Here the strain along [100] under uniaxial stress serves as the setting to be tuned. The goal is a volume per atom of 16.216 Å³ for AlAsO4 (I-4), within 0.010 Å³, as calculated with r2SCAN in GPAW. The search is restricted to -1.5, -1, -0.5 and 0 %, since runs are possible at these settings alone.

A first calculation is made at 0 %. It yields 16.287 Å³.
The value obtained so far was too high. It is known that stretching a crystal usually gives it more volume. The next run therefore used -1 %, on the side this points to. It gave 16.142 Å³.
The last two runs suggest, by a linear estimate, a setting of about -0.49 %. The closest available one is -0.5 %. It gives 16.213 Å³.
With this result, the target of 16.216 Å³ is met within the tolerance. The search is complete.